Screening crystals with the zinc-blende structure for a target lattice parameter a

The question here is which of 9 crystals with the zinc-blende structure has a lattice parameter a of 5.97 Å, to within 0.05 Å. I calculated the lattice parameter a of the candidates one after another with r2SCAN+D3(BJ), using GPAW 26.7.0. The mean atomic mass of each candidate is already known and is listed in the table below.

| candidate | mean atomic mass (u) |
|---|---|
| AsS | 53 |
| BeS | 21 |
| AlP | 29 |
| ZnSe | 72 |
| HgSe | 140 |
| PbTe | 167 |
| GaTe | 99 |
| CdSe | 96 |
| CuS | 48 |

I chose candidates using a trend seen in earlier results for crystals with the zinc-blende structure: those with a higher mean atomic mass mostly also have a larger lattice parameter a. The first candidate was PbTe, for which I obtained a lattice parameter a of 7.24 Å. That is too high. Moving to a lower mean atomic mass, I calculated ZnSe, whose mean atomic mass is 72 u, and found 5.62 Å. A linear estimate from the last two results places the target near a mean atomic mass of 93 u. The nearest remaining candidate is CdSe, with 96 u, which gave 6.09 Å. After three runs, the search ends without a match. The results so far, together with the rule that guided the search, place the wanted crystal at a mean atomic mass between 72 u and 96 u, yet none of the untried candidates falls in that interval. The closest value I obtained was 6.09 Å, for CdSe.